The question considered is which biaxial strain in the (0001) plane brings the volume per atom of LaYAl2S6 (R32) to 18.979 Å³, with a tolerance of 0.050 Å³. It is answered by PBEsol calculations in VASP. The search is restricted to the computed settings, namely -2.4, -1.2, 0, +1.2 and +2.4 %.

The first run, at -1.2 %, gives 19.224 Å³. As stretching a crystal usually gives it more volume, and the value obtained so far was too high, the search continued with -2.4 %. The result was 18.981 Å³. As the result falls within the tolerance, the search is complete.